The pressure is varied for Ga4As3P (P3m1). The aim is a volume per atom of 21.31 Å³, with a tolerance of 0.09 Å³. ABINIT computes each run with PBE. We can run the calculation at 0, 1.5, 3, 4.5 and 6 GPa, and at no other setting.

The first run is at 0 GPa. It gives 22.98 Å³. The value so far is too high. We know that pressure lowers the volume per atom. The next setting is therefore 3 GPa. It gives 22.03 Å³. The value moved toward the target but fell short of it. We go further, to 6 GPa. The result is 21.26 Å³. This is close enough. The search is complete after three runs. Between the runs, the value would be exactly 21.31 Å³ near 5.81 GPa.